Finding a match for a given density in crystals of space group P-6m2

Task: find which of 10 crystals of space group P-6m2 has a density of 3.55 g/cm³, within 0.20 g/cm³. The density is calculated for one candidate at a time, with PBE in the unnamed plane-wave code. Known mean atomic mass for all candidates:

| candidate | mean atomic mass (u) |
|---|---|
| Zr2BeMo3 | 79.89 |
| Ba2TaC2 | 95.93 |
| Zn5O | 57.15 |
| Fe3Pt2 | 111.54 |
| Si2C3 | 18.44 |
| TiB4 | 18.22 |
| YPtS2 | 87.03 |
| ZrAl5N6 | 25.85 |
| Bi2Te3 | 160.15 |
| AlCu2 | 51.36 |

Earlier results for crystals of space group P-6m2 show that a higher mean atomic mass mostly goes with a higher density. This guides the choice.

We start with YPtS2. Result: 7.41 g/cm³.

The result is above target. We move to a lower mean atomic mass and pick ZrAl5N6 (25.85 u). Result: 4.51 g/cm³.

Above target. Next candidate: TiB4, whose mean atomic mass is lower at 18.22 u. Result: 3.27 g/cm³.

The value falls short. A crystal with a higher mean atomic mass should help. Si2C3, at 18.44 u, gives 3.31 g/cm³.

Search closed. Based on the results so far and the search rule, the target crystal should have a mean atomic mass between 18.44 u and 25.85 u. No untried candidate falls in that range. The closest result was that of Si2C3, at 3.31 g/cm³.